Searching crystals that contain gallium for a specified band gap

The aim is to identify, among 11 crystals that contain gallium, a crystal whose band gap is 0.45 eV within 0.10 eV. Candidates are calculated sequentially with r2SCAN+rVV10, using VASP 6.6.1. Known values of the mean atomic mass are available for all candidates and are given in the following table.

| candidate | structure | mean atomic mass (u) |
|---|---|---|
| Ga4Tl4Se7S | Pm | 105.1 |
| GaIn3Se2S2 | P3m1 | 79.5 |
| La2AlGaO6 | R-3 | 47.1 |
| GaBN2 | Aem2 | 27.1 |
| YScGaN3 | Imm2 | 40.9 |
| GaIn3Se3S | P3m1 | 85.4 |
| GaInS2 | P-3m1 | 62.2 |
| GaInTeSe | P-3m1 | 97.8 |
| AlGa2B3As3N3 | P-62m | 38.8 |
| Ga3SbP2 | I-4m2 | 65.5 |
| Ga2InSbN2 | P3m1 | 67.3 |

The selection relies on a trend seen in earlier results for crystals that contain gallium: a higher mean atomic mass mostly accompanies a smaller band gap.

The first calculation, for GaInS2, gives 1.50 eV. Since the value exceeds the target, the search moves to a higher mean atomic mass and takes GaIn3Se2S2 (79.5 u). Its result is 1.05 eV. A linear estimate from the last two results puts the target near a mean atomic mass of 102.6 u. The nearest remaining candidate is Ga4Tl4Se7S (105.1 u), which yields 0.46 eV. The value is within the tolerance of the target, so this is the crystal that was looked for, and three runs were needed.